The target was an electron affinity of 4.9 eV, with a tolerance of 0.1 eV, and the candidates were 11 films with (010) faces that contain oxygen. Each run used PBEsol in CP2K and covered a single candidate. We took the crystal structures as previously relaxed with PBE.

The table below lists the band gap of each candidate, taken from earlier calculations.

| candidate | crystal structure | film | band gap (eV) |
|---|---|---|---|
| SiGeO4(010) | Cc | 4.4 Å | 4.0 |
| Ta2O5(010) | Cmmm | 6.6 Å | 1.8 |
| ZrTiN2O(010) | Cc | 5.4 Å | 1.8 |
| HfTiO4(010) | Pc | 15.0 Å | 2.9 |
| SiO2(010) | Cc | 13.2 Å | 1.7 |
| AlInO3(010) | Cc | 12.3 Å | 2.0 |
| MgSn2O3(010) | P2_1/m | 4.0 Å | 2.4 |
| Zr3HfO8(010) | Immm | 10.4 Å | 2.6 |
| SnSiO4(010) | Cmmm | 6.5 Å | 1.6 |
| MgWO4(010) | P2/c | 5.8 Å | 3.9 |
| HfSnO4(010) | Cmmm | 13.8 Å | 1.4 |

Earlier data on films with (010) faces that contain oxygen showed a larger band gap mostly paired with a smaller electron affinity. The next candidate was chosen with this in mind.

The search started with SiGeO4(010). Its electron affinity was 4.3 eV.

The value lay below the target, so the search moved to a smaller band gap. For MgWO4(010), with 3.9 eV, the calculation gave 3.4 eV.

The result for MgWO4(010) moved away from the target, against the rule of thumb, so band gap was not all that counted. The search went on. Since the value was below the target, the search moved to a smaller band gap with Zr3HfO8(010), at 2.6 eV, which gave 4.5 eV.

The linear estimate from the last two runs was a band gap of about 2.1 eV. Among the crystals left, AlInO3(010), at 2.0 eV, was nearest, and its calculation gave 4.6 eV.

The last value fell short of the target, so SiO2(010), with its smaller band gap of 1.7 eV, was calculated next, giving 4.9 eV.

With the value inside the tolerance around the target of 4.9 eV, this crystal was the answer, found after five runs.